## Computational screening of crystals that contain niobium by density

We seek, among 10 crystals that contain niobium, a crystal whose density equals 7.899 g/cm³ to within 0.200 g/cm³. Each candidate is computed in turn with LDA in SIESTA.

The mean atomic mass of each candidate is already known and listed below.

```
candidate,mean atomic mass (u)
TaNbC (P-3m1),95
Ti2NbSe6 (C2/m),74
NbReSe3S (P3m1),91
NbSbP2Cl2 (P-6m2),58
KNb2BiO6 (I-42m),53
Rb2NbBiO6 (Fm-3m),57
TaNbCo6 (P4/mmm),78
Ta2Nb2RuMoN6 (P-6),69
TaNb3S8 (P2/m),60
TaNb3 (Fm-3m),115
```

For crystals that contain niobium, earlier results show that a higher mean atomic mass mostly goes with a higher density. This trend guides the choice of the next candidate. We begin with KNb2BiO6, obtaining 6.969 g/cm³. A higher mean atomic mass is needed, and TaNb3S8 (60 u) is calculated next, returning 5.418 g/cm³. The result for TaNb3S8 moved away from the target, against the rule of thumb, so mean atomic mass is not the only factor. The search continues. Since the value is too low, Ti2NbSe6 is tried next, having a higher mean atomic mass of 74 u. It yields 6.051 g/cm³. Following a straight line through the last two results points to a mean atomic mass of roughly 115 u. The nearest candidate, TaNb3 with 115 u, gives 11.088 g/cm³. Linear estimation from the latest pair suggests a mean atomic mass near 89 u, so NbReSe3S (91 u) is next, yielding 7.833 g/cm³. This identifies the crystal sought, which concludes the search.